Using the unnamed code with r2SCAN+rVV10, we determine the biaxial strain in the (0001) plane at which the density of Ga3InTeSe3 (P3m1) comes to 5.25 g/cm³, allowing a tolerance of 0.01 g/cm³. Runs are limited to -1.5, -0.75, 0, +0.75 and +1.5 %, and no intermediate settings are available.

The initial calculation at +0.75 % yields 5.20 g/cm³. So far the value is too low. It is known that stretching a crystal usually lowers its density. The search therefore moves to 0 %, which gives 5.25 g/cm³. With this, the target of 5.25 g/cm³ is met within the tolerance, and the search stops here.